Among 9 films with (311) faces, the aim is to find a crystal with a surface energy of 2.0 J/m², within 0.1 J/m². The calculations use EAM in LAMMPS and treat one candidate at a time. For each candidate, the mean nearest-neighbour distance is already known from earlier calculations and is given below.

| candidate | crystal structure | film | mean nearest-neighbour distance (Å) |
|---|---|---|---|
| Ru(311) | fcc | 4.6 Å | 2.6602 |
| Mg(311) | fcc | 5.4 Å | 3.1070 |
| Al(311) | fcc | 6.1 Å | 2.8368 |
| Nb(311) | bcc | 5.5 Å | 2.4765 |
| Au(311) | fcc | 12.5 Å | 2.7795 |
| Cu(311) | fcc | 9.7 Å | 2.5132 |
| CuAu3(311) | Cu3Au type | 7.2 Å | 2.5977 |
| W(311) | bcc | 13.9 Å | 2.6852 |
| Ag(311) | fcc | 9.8 Å | 2.8448 |

Since earlier results for films with (311) faces show that those with a larger mean nearest-neighbour distance mostly have a lower surface energy, the mean nearest-neighbour distance of each candidate offered a guide to where its surface energy would lie.

The first candidate is Au(311), and its surface energy comes out as 1.0 J/m².

This is below the target, and Cu(311) is chosen next for its smaller mean nearest-neighbour distance of 2.5132 Å. It yields 1.4 J/m².

The result lies below the target. The next candidate therefore has a smaller mean nearest-neighbour distance: Nb(311), at 2.4765 Å, which gives 2.3 J/m².

Taken together, the results so far and the rule that guided the search place the mean nearest-neighbour distance of the wanted crystal between 2.4765 Å and 2.5132 Å. None of the candidates still untried falls within that interval, so the search ends here after three runs. The closest result was that of Nb(311), at 2.3 J/m².